# Finding the strain along [001] under uniaxial stress at which LiMgAs (half-Heusler) has a desired volume per atom

Calculations with MS2 in GPAW were used to locate the strain along [001] under uniaxial stress at which the volume per atom of LiMgAs (half-Heusler) came to 19.370 Å³, within 0.010 Å³. Only the settings -0.75, 0, +0.75 and +1.5 % were available for the calculations.

The starting point was 0 %, with a result of 19.457 Å³.

The value obtained so far was too high. Since stretching a crystal usually gives it more volume, the search moved to -0.75 %, which gave 19.373 Å³.

The target of 19.370 Å³ was thus met within the tolerance, and no further runs were made.